# Finding the pressure that gives NbSbO4 (Cmmm) a set lattice parameter c

Unnamed-code calculations with PBEsol guide the search. The target is a lattice parameter c of 3.1348 Å for NbSbO4 (Cmmm), within 0.0020 Å. We vary the pressure. The runs exist for 0, 4, 8 and 12 GPa, and for no other settings.

At 0 GPa the calculation gives 3.1815 Å. Our current result is too high. Because pressure usually shortens the lattice parameters, we choose 4 GPa next. That run gives 3.1658 Å. Fit a straight line to the last two points. It predicts the target at about 11.9 GPa. At 12 GPa, the nearest setting, we obtain 3.1352 Å. This meets the target of 3.1348 Å. The search ends.